I wanted to find out which of 16 crystals that contain ruthenium had a volume per atom of 12.258 Å³, within 0.100 Å³. The candidates were calculated one at a time with r2SCAN in the unnamed code. Before the search began, the mean atomic mass of each candidate was known. It is given below.

| candidate | mean atomic mass (u) |
|---|---|
| LaRu2As2 (I4/mmm) | 98.18 |
| NiIrRu2 (P3m1) | 113.26 |
| CoNiIrRuSi8 (P2/m) | 52.97 |
| BaCaGaRuO6 (F-43m) | 44.42 |
| AlRu (WC type) | 64.03 |
| Ir3Ru3W2 (P-6m2) | 155.94 |
| RhRu3 (Cu3Au type) | 101.53 |
| Cu2AgRu (P4/mmm) | 84.01 |
| YRu2P2 (I4/mmm) | 70.60 |
| Al3NiPtRu (P4mm) | 72.63 |
| Al6NiRh3IrRu (Fmmm) | 68.55 |
| TaRu3 (Cu3Au type) | 121.04 |
| Ru2SnPbO6 (P4/mmm) | 62.40 |
| TiAl2Ru3 (P-3m1) | 67.51 |
| NbRuO4 (I-4m2) | 43.00 |
| Lu2Ru3Si5 (Ibam) | 79.36 |

For crystals that contain ruthenium, earlier results had shown that a higher mean atomic mass mostly went with a larger volume per atom. The next candidate was chosen with this in mind. First, RhRu3 was calculated, giving a volume per atom of 13.567 Å³. This was too high, so a crystal with a lower mean atomic mass was chosen next: Lu2Ru3Si5, whose mean atomic mass was 79.36 u. It gave 15.772 Å³. Contrary to the rule of thumb, the result for Lu2Ru3Si5 was further from the target. So the mean atomic mass was not all that counted, and I carried on with the search. To bring the value down, a candidate with a lower mean atomic mass was needed. The choice was BaCaGaRuO6, at 44.42 u, and its result was 12.077 Å³. The value was too low. The next candidate therefore had a higher mean atomic mass: Ru2SnPbO6, with 62.40 u, which gave 12.319 Å³. This was the crystal that was being looked for, so the search ended.